# Screening crystals that contain germanium for a target effective hole mass

Search among 8 crystals that contain germanium for an effective hole mass of 0.572 mₑ, within 0.030 mₑ. Method: LDA in PySCF 2.15.1, one candidate per run. All crystal structures come from a prior relaxation with rev-vdW-DF2.

For each candidate, the band gap is already available from earlier calculations. Values are listed below.

```
candidate	band gap (eV)
GeSnSeS (P2_1/m)	0.565
Ge2SbAsS5 (P3m1)	0.466
Ge8Se7S (Cm)	0.646
GeSnTeSe (Pmc2_1)	0.483
GeBi4Te7 (P-3m1)	0.363
Ge2Sn2TeS3 (Pm)	0.378
Ge3SnSe4 (Pm)	0.503
Ge3Sn5O8 (Cm)	1.305
```

The choice relies on earlier results for crystals that contain germanium: where the band gap is larger, the effective hole mass is mostly larger.

1. GeBi4Te7 is calculated first: 0.069 mₑ.
2. Below target. Ge8Se7S, whose band gap is larger at 0.646 eV, gives 0.352 mₑ.
3. That is too low. Next comes a crystal with a larger band gap: Ge3Sn5O8, at 1.305 eV. It gives 1.592 mₑ.

In total, three runs were made. The wanted band gap was expected between 0.646 eV and 1.305 eV, judging by the results and the rule that directed the search. The untried candidates all lie outside this range. The closest result belongs to Ge8Se7S: 0.352 mₑ.